### Finding the biaxial strain in the (001) plane that gives SnO2 (Pbcn) the wanted band gap

In this exercise, the biaxial strain in the (001) plane is varied until the band gap of SnO2 (Pbcn) lies within 0.020 eV of 2.188 eV. The band gap is calculated with LAK in VASP. Structures were not relaxed with the method used here but earlier, with r2SCAN. Runs can only be set up at the following settings: 0, +0.8, +1.6 and +2.4 %.

A first calculation at +0.8 % yields 2.412 eV.

This is too high, and a single run does not show which way to go, so a second run is made at +2.4 %. It gives 2.176 eV.

That is close enough to 2.188 eV to lie within the tolerance, so the search stops after two runs.